This part of the data set records a search for the strain along [0001] under uniaxial stress that brings the band gap of Cs2GaAgCl6 (P-3m1) to 2.40 eV, to within 0.01 eV, using calculations with PBE in VASP. The settings available for runs are 0, +0.8, +1.6 and +2.4 %, and each run uses exactly one of them.

The search begins at 0 %, where the result is 2.36 eV.

The search began at one end of the settings, where the result turned out too low. Only one direction was left open after that, and the following run, at +0.8 %, gave 2.40 eV. With this the search was complete, since the result is within the tolerance.